### Protocol: setting the volume per atom of Ca2NCl (R-3m) through the strain along [0001] under uniaxial stress

For Ca2NCl (R-3m), the strain along [0001] under uniaxial stress is to be found at which the volume per atom comes to 18.108 Å³ ± 0.020 Å³. Each setting is calculated with PBEsol in the unnamed plane-wave code. Calculations are available only at the following settings: -3, -2, -1 and 0 %.

Run 1 is made at 0 %. It gives 18.454 Å³. So far the result is too high. It is known that stretching a crystal usually gives it more volume. The search therefore continues with -1 %, and the calculation returns 18.337 Å³. A straight line through the last two runs reaches the target at about -3.0 %. The nearest available setting is -3 %, which gives 18.114 Å³. This value satisfies the tolerance, so the protocol stops at this point.